Search over biaxial strain in the (0001) plane for a chosen density of TaCd2BiO6 (R-3)

The density of TaCd2BiO6 (R-3) was to be brought to 8.39 g/cm³, within 0.01 g/cm³, by choosing the biaxial strain in the (0001) plane. Each run used PBE in SIESTA 5.4.2. Runs were possible only at -3, -2, -1 and 0 %.

A first calculation at 0 % returned 8.32 g/cm³. The last value came out too low. As stretching a crystal usually lowers its density, the appropriate side was clear, and −2 % produced 8.47 g/cm³. A straight line through the last two runs reached the target at about −0.9 %. The nearest available setting, −1 %, gave 8.40 g/cm³. That met the target of 8.39 g/cm³ within the tolerance, which closed the search.